We have been determining, by calculation with PBEsol in GPAW, which thickness of a film with (110) faces gives HgS (zinc blende) a minimum direct gap of 1.339 eV to within 0.040 eV. The calculations could only be carried out at 4.2, 6.2, 8.3 and 10.4 Å, so the answer has to be read from these settings.

We began at 6.2 Å and obtained 0.883 eV. That was lower than wanted, but one run could not show which way to go, so we probed at 10.4 Å as well and found 0.521 eV. That step was in the wrong direction, and turning to the other side at 4.2 Å gave 1.344 eV. Since this is within the tolerance, the search was complete.